### How the biaxial strain in the (001) plane can be chosen to give GeSnC2 (Cm) a required minimum direct gap

This section shows how the biaxial strain in the (001) plane needed for a minimum direct gap of 1.81 eV in GeSnC2 (Cm) can be found by calculation. We accept a deviation of 0.01 eV and use PBEsol in GPAW. The available settings are limited to -0.5, 0, +0.5 and +1 %, and the answer must be sought among these.

We begin at -0.5 % and obtain 1.98 eV. Since the first run sat at the edge of the available settings and its value was too high, the remaining settings all lie on one side. Of these, +0.5 % is tried next and gives 1.89 eV. If we draw a straight line through the last two runs, it meets the target at roughly +1.39 %. We therefore take the nearest available setting, +1 %, and obtain 1.81 eV. Since this value is close enough to the target of 1.81 eV, the search is complete. It took three runs.